We want to find which of 8 crystals of three elements has an effective hole mass of 1.3 mₑ, within 0.1 mₑ. We calculate the effective hole mass for one candidate at a time with PBEsol+D3 in SIESTA.

The following table shows the band gap of the candidates, which earlier calculations provide.

```
candidate          band gap (eV)
SrMgSe2 (R-3m)               2.4
Mg5ZnSe6 (Cmmm)              0.9
Ca2AsBr (R-3m)               1.4
CsPb2Cl5 (I4/mcm)            3.7
CaSi2O5 (C2/c)               5.0
CsPb2Br5 (I4/mcm)            2.9
CsPb2I5 (I4/mcm)             1.9
Si2SnN4 (P2_1/m)             2.2
```

To choose the next candidate, I rely on earlier results for crystals of three elements: those with a larger band gap mostly have a larger effective hole mass.

1. We start with CaSi2O5, whose effective hole mass comes out at 2.3 mₑ.
2. To bring the result down, we look for a crystal with a smaller band gap. CsPb2Br5, at 2.9 eV, gives 1.2 mₑ.

The result falls within the tolerance, so this is the crystal the search is after.